Our question concerns AlGa2As3 (P3m1): what biaxial strain in the (0001) plane brings its volume per atom to 23.674 Å³, give or take 0.040 Å³? To find out, we run r2SCAN calculations in VASP. You are limited to the settings 0, +0.8, +1.6 and +2.4 %, and no runs can be made at values in between.

We begin with a run at 0 %, which gives 22.817 Å³. Our current result is too low, and we know that stretching a crystal usually gives it more volume. This tells us which side of the range to search, and the next run, with +0.8 %, gives 23.109 Å³. A straight line through the last two runs reaches the target at about +2.35 %. The nearest available setting is +2.4 %, and it gives 23.692 Å³. This lies within the tolerance of the target, so the search ends here.